**Adjusting pressure in AlSb (zinc blende) until the lattice parameter a matches the target**

Goal: a lattice parameter a of 6.081 Å for AlSb (zinc blende), within 0.007 Å, by tuning the pressure. Calculations: LDA in SIESTA. I can only run the calculations at 0, 1.5, 3 and 4.5 GPa.

Run 1 at 0 GPa: 6.133 Å. Result is too high. From physics, pressure usually shortens the lattice parameters. Next I ran 3 GPa, and it gave 6.037 Å.

By a straight line through the last two results, the target lies at about 1.6 GPa. I ran the nearest setting, 1.5 GPa, and got 6.082 Å. Close enough to 6.081 Å. Search done.